Exercise: tuning the volume per atom of MgO (rock salt) through the strain along [111] under uniaxial stress

The volume per atom of MgO (rock salt) depends on the strain along [111] under uniaxial stress. We look for the strain along [111] under uniaxial stress at which it equals 9.43 Å³, within 0.02 Å³. All runs use PBE in GPAW. The calculations are limited to the settings -3, -1.5, 0, +1.5 and +3 %.

At 0 %, the calculation gives 9.62 Å³.

Physics helps here: stretching a crystal usually gives it more volume. The current value is too high. So we move to −3 %. Its result is 9.42 Å³.

The tolerance is met. The search took two runs.

The exact target of 9.43 Å³ would correspond, by interpolation, to about −2.85 %.